The task is to find the strain along [001] under uniaxial stress at which CuAg (P4/mmm) has a density of 10.11 g/cm³, allowing a deviation of 0.01 g/cm³. To do so, we perform calculations with PBEsol in Quantum ESPRESSO. The calculations can be carried out only at the following settings: -3, -1.5, 0, +1.5 and +3 %.

Our starting point is 0 %, which gives 10.15 g/cm³. The value so far is too high. We know that stretching a crystal usually lowers its density, so the next setting to try is +1.5 %. It gives 10.11 g/cm³. The value agrees with the target of 10.11 g/cm³ within the tolerance, which concludes the search after two runs.